# Setting the biaxial strain in the (0001) plane for a target volume per atom in SiC (wurtzite)

We look for the biaxial strain in the (0001) plane that gives SiC (wurtzite) a volume per atom of 10.601 Å³, within 0.030 Å³, using PBEsol calculations in Quantum ESPRESSO. The available runs cover -1.5, -0.75, 0, +0.75 and +1.5 % and nothing in between.

The first run, at -1.5 %, gives 10.060 Å³. The value so far is too low. Since stretching a crystal usually gives it more volume, the next setting to try is -0.75 %, which gives 10.197 Å³. A straight line through the last two runs reaches the target at about +1.46 %. The nearest available setting is +1.5 %, which gives 10.615 Å³. This lies close enough to the target to end the search.